Ge2SiN4 (spinel): determination of the biaxial strain in the (001) plane required for a specified mean nearest-neighbour distance

We require the biaxial strain in the (001) plane that brings the mean nearest-neighbour distance of Ge2SiN4 (spinel) to 1.8565 Å (tolerance 0.0010 Å). Runs were made with UPET 0.3.1 at the PET-OMat-S level. For this study, calculations are possible at -2.25, -1.5, -0.75 and 0 % and at no other setting.

A first calculation at 0 % yields 1.8649 Å. Because stretching a crystal usually moves its atoms apart, a value that is too high points towards −0.75 %. That setting is run next and yields 1.8567 Å. That lies within tolerance, and no further runs are needed.